A target ionisation energy among films with (001) faces

Problem: which of 9 films with (001) faces has an ionisation energy of 5.1 eV, within 0.1 eV? The ionisation energy is calculated with r2SCAN in GPAW, one candidate at a time.

The following table lists the band gap of each candidate, known from earlier calculations.

```
candidate         crystal structure    film  band gap (eV)
MgInBr3(001)                   Pnma  15.1 Å            2.3
Cs2Se(001)                     Pnma  21.4 Å            2.1
HfMoN2O2(001)                  C2/m  13.0 Å            1.4
HfO2(001)                      Pbca   5.0 Å            3.8
MgTiO3(001)                    C2/m  12.7 Å            3.4
ZrO2(001)                    P2_1/c  10.3 Å            4.0
Ta2O5(001)                     C2/c   8.1 Å            3.4
RuTe2(001)                     Pa-3  12.8 Å            0.5
Rb2CuBr2Cl2(001)               Cmce  10.7 Å            0.8
```

For films with (001) faces, earlier results indicate that the ionisation energy is mostly higher where the band gap is larger. The choice of candidates follows this trend.

First candidate: Ta2O5(001), with 8.7 eV. To lower the result, Rb2CuBr2Cl2(001) is taken next, with a smaller band gap of 0.8 eV. It gives 6.3 eV. Since the value exceeds the target, we move to a smaller band gap and take RuTe2(001), whose band gap is 0.5 eV. The result is 5.1 eV. This crystal meets the target 5.1 eV within the tolerance, so it is the one sought. The search ends after three runs.